To settle which biaxial strain in the (110) plane yields a minimum direct gap of 0.915 eV for SiGe (zinc blende), within 0.030 eV, a series of PBE calculations was run in CP2K 2026.2. Runs are available at -1.6, -0.8, 0, +0.8 and +1.6 % and at no other settings.

To begin with, a run at -0.8 % gives 1.379 eV. Since the value is too high and the direction is not yet known, a second run is made at 0 %. It yields 1.302 eV. The direction was right and the distance too short. Going on to +0.8 % gives 1.109 eV. A straight line through the last two runs reaches the target at about +1.60 %. The nearest available setting is +1.6 %, which gives 0.906 eV. At +1.6 %, with 0.906 eV, the target is reached after four runs.